Picking from films that contain phosphorus a crystal with the right electron affinity

The question was which of 8 films that contain phosphorus has an electron affinity of 1.73 eV, to within 0.04 eV. I calculated the electron affinity for one candidate at a time with PBE in VASP 6.6.1. Bear in mind that the structures were relaxed with a different method, PBEsol, before these runs.

The table below gives the band gap for each candidate, taken from earlier calculations.

| candidate | crystal structure | film | band gap (eV) |
|---|---|---|---|
| Sr2PH(11-20) | P3m1 | 4.4 Å | 1.4 |
| ZnGeP2(110) | I-42d | 3.8 Å | 1.3 |
| Al3AsP2(11-20) | P3m1 | 9.8 Å | 0.9 |
| Al2PN(11-20) | R3m | 6.9 Å | 1.4 |
| Al5As2P3(100) | Imm2 | 5.9 Å | 0.3 |
| Cd2P3I(001) | C2/c | 3.7 Å | 1.3 |
| AlIn2Sb2P(010) | Imm2 | 8.8 Å | 0.4 |
| Si15P2N18(0001) | – | 7 Å, P at the surface | 1.5 |

For films that contain phosphorus, previous results suggest that where the band gap is larger, the electron affinity is mostly smaller. I let that guide the search.

The search began with AlIn2Sb2P(010), giving 4.10 eV. That is too high, so the next candidate had a larger band gap: Sr2PH(11-20), at 1.4 eV. It gave 1.75 eV. So this is the crystal in question, and the search ended after two runs.